### SnTe (rock salt): finding the biaxial strain in the plane normal to [001] for a given pressure

Which biaxial strain in the plane normal to [001] gives SnTe (rock salt) a pressure of −1.9 GPa, within 0.4 GPa? Runs with PBE in the unnamed code settle this. The available settings are -4.91, -1.03, -0.9, +0.51 and +3.11 %. Runs cannot be performed anywhere else.

At −0.9 % the result is 0.8 GPa.

So far the result is too high, and stretching a crystal lowers the pressure in it. This points to +3.11 %, where we obtain −2.0 GPa.

This is within the tolerance of the target, so the search ends here.